The aim is a minimum direct gap of 1.36 eV (within 0.10 eV) among 15 crystals of space group Cm. PBE calculations in VASP 6.6.1 treat one candidate at a time.

The table below lists the formation energy of each candidate, known from earlier calculations.

| candidate | formation energy (eV/atom) |
|---|---|
| ZrHfSi8C10 | -0.1420 |
| Y2HfSiO7 | -3.3773 |
| YScGa2N4 | -0.8266 |
| Si4Ge5Sn | 0.0476 |
| ScAl2GaN4 | -1.1586 |
| Zn2Ga2CdGeO8 | -1.4793 |
| Ge2Sn2Te3Se | -0.2143 |
| Al6SbAsP4 | -0.4831 |
| AlGa2SbAs2 | -0.2992 |
| Y2ZrHfO7 | -3.4346 |
| Mg2CdHgTe4 | -0.5860 |
| Mg7HgSe2S6 | -1.2189 |
| Al2GaN3 | -1.0929 |
| ZnSn2PbO6 | -1.4393 |
| SnPb4Te2Se3 | -0.4686 |

Guided by earlier results for crystals of space group Cm, in which a higher formation energy mostly accompanies a smaller minimum direct gap, the search picks candidates accordingly.

The calculation for Al6SbAsP4 comes first and returns 0.78 eV.

Since the value is too low, YScGa2N4 is tried next, having a lower formation energy of -0.8266 eV/atom. It yields 1.30 eV.

This identifies the crystal sought, which concludes the search.